## Selecting among crystals that contain nitrogen by band gap

The goal is a band gap of 4.8 eV, within 0.2 eV, and the candidates are 13 crystals that contain nitrogen. Calculations with r2SCAN in the unnamed code are done for one candidate at a time. The table below lists the shortest interatomic distance of every candidate, taken from earlier calculations.

\begin{tabular}{lrr}
\hline
candidate & structure & shortest distance (Å) \\
\hline
Sr3BiN & Pm-3m & 2.61 \\
AlN & wurtzite & 1.89 \\
Mo2N & I4\_1/amd & 2.09 \\
Li3N & P6/mmm & 1.93 \\
BN & zinc blende & 1.56 \\
GaN & zinc blende & 1.95 \\
Cu3N & Pm-3m & 1.89 \\
TaN & rock salt & 2.20 \\
TaN & P-62m & 2.04 \\
TiN & rock salt & 2.12 \\
NbN & rock salt & 2.21 \\
AsN & CsCl type & 2.45 \\
AlN & zinc blende & 1.89 \\
\hline
\end{tabular}

Since earlier results for crystals that contain nitrogen mostly pair a larger shortest interatomic distance with a smaller band gap, the shortest interatomic distance of each candidate serves as a guide to its band gap.

Starting with NbN, the calculated band gap is 0.0 eV.

The result is below the target. We therefore move to a crystal with a smaller shortest interatomic distance, namely AlN (wurtzite) (1.89 Å), which gives 4.9 eV.

This crystal meets the requirement, and the search ends here.